**Finding a target density of states near the Fermi level among crystals of space group Ima2**

In this part I wanted to find out which of 13 crystals of space group Ima2 has a density of states near the Fermi level of 0.71 states/eV per atom, within 0.02 states/eV per atom. I calculated the density of states near the Fermi level for one candidate at a time with PBEsol in the unnamed code.

I started from earlier calculations of the volume per atom, which I collected for all candidates in this table:

\begin{tabular}{lr}
\hline
candidate & volume per atom (Å³) \\
\hline
HfNbSi & 16.979 \\
TaWSi & 15.052 \\
TiCoMo & 13.719 \\
ZrTaSi & 17.181 \\
HfWSi & 15.998 \\
FeNiB & 8.622 \\
HfTaSi & 16.854 \\
NbCoMo & 14.336 \\
HfMoSi & 16.026 \\
CoNiB & 8.387 \\
CoPtB & 10.361 \\
CoPdB & 10.027 \\
FeCoB & 8.546 \\
\hline
\end{tabular}

For crystals of space group Ima2, earlier results suggest that the density of states near the Fermi level is mostly lower when the volume per atom is larger. I used this rule to pick candidates.

My first calculation was for NbCoMo, with a result of 1.09 states/eV per atom. Because the result was too high, I looked for a larger volume per atom and chose ZrTaSi at 17.181 Å³. I got 0.55 states/eV per atom. A straight line through the last two results puts the target at a volume per atom of about 16.338 Å³. Of the candidates left, HfMoSi (16.026 Å³) comes nearest, and it gave 0.56 states/eV per atom. Since the result was below the target, I moved to a smaller volume per atom and tried TaWSi (15.052 Å³), which gave 0.72 states/eV per atom. So this is the crystal I was searching for, and I stopped at this point.